## Finding the pressure that gives Pb2CBr2O3 (P4/mbm) a target band gap

At which pressure does the band gap of Pb2CBr2O3 (P4/mbm) reach 3.676 eV, within 0.005 eV? I answer this with HSE06@PBE calculations in GPAW. The crystal structures had been relaxed with r2SCAN before these calculations. Only the settings 0, 2.5, 5 and 7.5 GPa can be calculated here.

Starting at 0 GPa, I get 3.739 eV.

At the extreme setting used first, the computed value is too high. The remaining settings lie on a single side, and 2.5 GPa is taken next. It gives 3.714 eV.

The direction was right, the step too small. At 7.5 GPa, further on, I get 3.633 eV.

Drawing a straight line through the last two results, I expect the target at about 4.8 GPa. At 5 GPa, the nearest setting, I get 3.676 eV.

It meets the target of 3.676 eV within the tolerance, so I made no further runs.